Picking one of the crystals that contain indium by its volume per atom

We look for a crystal with a volume per atom of 21.4 Å³, within 0.7 Å³. There are 14 crystals that contain indium to choose from. Each candidate is calculated on its own, with PET-OMAD-S in UPET. Below is the mean atomic mass of each candidate. These values are already known.

```
candidate      structure  mean atomic mass (u)
Ga3InN4               Pm                  47.5
InAuGe      half-Heusler                 128.1
Sc3InBN5            I4mm                  33.1
GaInSbN             P3m1                  80.1
HfIn3N4            Pm-3m                  72.4
SrIn4             I4/mmm                 109.4
GaInTl2Se4          P2/m                 113.6
NaInTe2           I4/mcm                  98.3
NaInO             P4/mmm                  51.3
GaIn3As4           P-43m                  89.2
LaIn2SbO6          P-3m1                  58.6
In3SbAs2            Imm2                 102.7
Al6In               C2/m                  39.5
AlIn2As3           I-4m2                  80.2
```

Which candidate comes next? For crystals that contain indium, earlier results help. A higher mean atomic mass there mostly means a larger volume per atom.

Candidate 1 is Sc3InBN5. We get a volume per atom of 10.9 Å³. This is too low. So we pick a crystal with a higher mean atomic mass: GaInSbN, with 80.1 u. It gives 21.4 Å³. This matches the target of 21.4 Å³. The search ends here.